A target density among crystals of space group R-3

The search covers 11 crystals of space group R-3. The goal is a density within 0.090 g/cm³ of 5.051 g/cm³, computed with rev-vdW-DF2 in VASP for one candidate after another. The following table gives the mean atomic mass, already known, for each candidate.

| candidate | mean atomic mass (u) |
|---|---|
| SiSbTe3 | 106.53 |
| ZnPTe3 | 95.83 |
| FeBr3 | 73.89 |
| MoSn2S6 | 58.41 |
| CrSiSe3 | 63.40 |
| Sn2H2O3 | 41.06 |
| Cu2ReBr6 | 88.08 |
| CoI2O8 | 40.07 |
| Ge2H2O3 | 27.90 |
| NiBr3 | 74.60 |
| Si2H2O3 | 15.17 |

Earlier calculations on crystals of space group R-3 show mean atomic masses and densities rising mostly together: a higher mean atomic mass tends to come with a higher density. The search relies on this.

The search starts with MoSn2S6, which yields 4.490 g/cm³. The last result is below the target, so FeBr3 follows, whose mean atomic mass of 73.89 u is higher. It yields 4.547 g/cm³. The value is too low. Moving to a higher mean atomic mass, we take Cu2ReBr6, whose mean atomic mass is 88.08 u, and obtain 5.757 g/cm³. A straight line through the two latest results reaches the target at a mean atomic mass near 79.80 u. NiBr3 has the closest mean atomic mass of the remaining crystals, 74.60 u, and yields 5.063 g/cm³. After four runs, NiBr3 reaches 5.063 g/cm³, close enough to 5.051 g/cm³.